The question was which of 8 crystals that contain mercury had an effective hole mass of 0.77 mₑ, within 0.06 mₑ. The effective hole mass was calculated with r2SCAN in VASP, one candidate at a time.

The band gap of each candidate was known from earlier calculations and is listed in the following table.

| candidate | structure | band gap (eV) |
|---|---|---|
| ZnCdHgTe3 | Imm2 | 0.64 |
| Cd4Hg2Se3S3 | P3m1 | 0.37 |
| AgHgSCl | Pmma | 1.68 |
| MgHg2PbTe4 | R3m | 0.47 |
| Cd3HgTe4 | R3m | 0.51 |
| CuAgHgSiS4 | I-4 | 0.61 |
| KHgS | C2/m | 1.25 |
| ZnHgSnTe3 | Cm | 0.85 |

Earlier results for crystals that contain mercury had shown that those with a larger band gap mostly had a larger effective hole mass, and this guided the choice.

Starting with ZnCdHgTe3, the calculation gave 0.13 mₑ.

This was too low, so a crystal with a larger band gap was taken next: KHgS, whose band gap was 1.25 eV. It gave 1.56 mₑ.

A straight line through the last two results put the target at a band gap of about 0.91 eV. Of the candidates left, ZnHgSnTe3 came nearest, at 0.85 eV, and it gave 0.55 mₑ.

After three runs, the search was brought to a close with no crystal found. The results gathered up to that point, read according to the guiding rule, placed the band gap of the sought crystal between 0.85 eV and 1.25 eV. No remaining candidate had a value in that interval, and the closest result had been 0.55 mₑ for ZnHgSnTe3.